I look for a minimum optical phonon frequency of 131.74 cm⁻¹, within 4.00 cm⁻¹, among 11 crystals that contain palladium. The calculations are done with PW91 in SIESTA 5.4.2, one crystal at a time.

From earlier calculations I already know the volume per atom of each candidate:

\begin{tabular}{lr}
\hline
candidate & volume per atom (Å³) \\
\hline
LaPd2As2 (P4/mmm) & 20.440 \\
ScZnAlPd (F-43m) & 16.261 \\
ZnPd (P4/mmm) & 14.309 \\
LuPdGe (P6\_3mc) & 19.301 \\
Li2InPd (F-43m) & 16.656 \\
Cu3Pd (Cu3Au type) & 12.750 \\
FePd3 (Cu3Au type) & 14.731 \\
Y4AlPd4Bi (P4/m) & 22.325 \\
PdPbS2 (Imma) & 23.015 \\
Ni3Pd (Cmmm) & 12.023 \\
LuZnAlPd (F-43m) & 17.378 \\
\hline
\end{tabular}

Within crystals that contain palladium, earlier results point to a trend: the volume per atom and the minimum optical phonon frequency mostly move in opposite directions. I choose the next candidate with this in mind.

The first candidate is ScZnAlPd. It gives 110.67 cm⁻¹. The result is too low. The next candidate should have a smaller volume per atom, so I take ZnPd, with 14.309 Å³, and obtain 148.80 cm⁻¹. A linear estimate from the last two runs gives a volume per atom of about 15.182 Å³. The closest candidate still available is FePd3, at 14.731 Å³, and it comes out at 134.44 cm⁻¹. This is near enough to 131.74 cm⁻¹, and I take this crystal as the one sought.